Search for the biaxial strain in the (010) plane that brings the volume per atom of TaNbP2 (Pmm2) to 15.233 Å³, within 0.010 Å³, using PBEsol calculations in VASP. We are restricted to -1.5, -1, -0.5 and 0 %. Any other setting cannot be run.

At 0 % the result is 15.499 Å³. As the value is too high and stretching a crystal usually gives it more volume, the search moves to -0.5 %. This gives 15.412 Å³.

The last two runs, joined by a straight line, meet the target at roughly -1.53 %. Using -1.5 %, the nearest available, gives 15.237 Å³. This is close enough to 15.233 Å³, so the search ends here, after three runs.